### SiGe3 (P-6m2): finding the right strain along [0001] under uniaxial stress for a target volume per atom

What strain along [0001] under uniaxial stress puts the volume per atom of SiGe3 (P-6m2) at 21.84 Å³? Within 0.03 Å³ is good enough. We try settings one by one with PET-OMAD-S in UPET. We can't pick any setting we like. We can run at -2, -1, 0, +1 and +2 %, and only there.

The first run is at 0 %, and it gives 21.98 Å³. The last value was too high. We know stretching a crystal usually gives it more volume. That tells us the side to search. -2 % is next, and it gives 21.72 Å³. A linear estimate from the last two runs says about -1.1 %. Closest available is -1 %. It gives 21.85 Å³. That is close enough to 21.84 Å³. The search is done after three runs.